The question was at which share of Al replaced by Sc the volume per atom of AlGaO3 (Cm) would reach 11.7 Å³, within 0.1 Å³, and we answered it with MACE-MPA-0 calculations in MACE. Only the settings 0, 25, 50, 75 and 100 % are admissible for the calculations.

To begin with we ran at 100 %, and the result was 12.1 Å³. That first run, at the outermost setting, gave a value that was too high. Nothing lay past it, so we went the other way to 50 %, and the result was 11.2 Å³. Going by a straight line through the two latest results, the target sat at roughly 78 %. The closest setting on offer was 75 %, which came out at 11.7 Å³. That landed within the tolerance, which ended the search.